At which biaxial strain in the plane normal to [001] does the shortest interatomic distance of W (bcc) reach 2.736 Å, within 0.002 Å? Calculations with PBEsol in the unnamed plane-wave code answer this. Calculations are available only at the following settings: -3, -2.5, -2, -1.5, -1, -0.5, 0, +1, +1.5, +2, +2.5 and +3 %.

A first calculation at +2.5 % yields 2.761 Å. It helps here to recall that stretching a crystal usually moves its atoms apart. The value obtained so far is too high, so the next run uses -1 %, on the side this indicates, and yields 2.721 Å. A straight line through the last two points meets the target at about +0.31 %. The nearest available setting, 0 %, yields 2.732 Å. The target thus lies between the results at 0 % and +2.5 %, so the next run is made at +1.5 %, between the two. It gives 2.749 Å. Between the results at 0 % and +1.5 % lies the target, so we calculate next at +1 %, which lies between them, and find 2.743 Å. Neither 0 % nor +1 % gives a result within the tolerance, although the target of 2.736 Å lies between them and they are neighbours among the available settings. Of the two, 0 % is closer, at 2.732 Å. Drawing a straight line between the two results, one reaches the target at about +0.36 %.

All runs discussed so far are collected in the following table, in the order in which they were carried out.

| strain (%) | shortest distance (Å) |
|---|---|
| 2.5 | 2.761 |
| -1 | 2.721 |
| 0 | 2.732 |
| 1.5 | 2.749 |
| 1 | 2.743 |